## The pressure at which Al (fcc) attains a given longitudinal speed of sound

The task is to find the pressure that brings the longitudinal speed of sound of Al (fcc) to 8.02 km/s, within 0.06 km/s, with PBEsol calculations in Quantum ESPRESSO. No settings other than 0, 2.5, 5 and 10 GPa were accessible to the calculations.

The first run, at 0 GPa, gives 6.83 km/s.

The first run, at the extreme end of the available settings, gives a value below the target, so only the settings on one side remain. The next is 5 GPa, which gives 7.49 km/s.

A linear estimate from the last two runs puts the target near 9.0 GPa. The closest setting available is 10 GPa, which gives 8.04 km/s.

The search thus ends after three runs, the target of 8.02 km/s being met within the tolerance.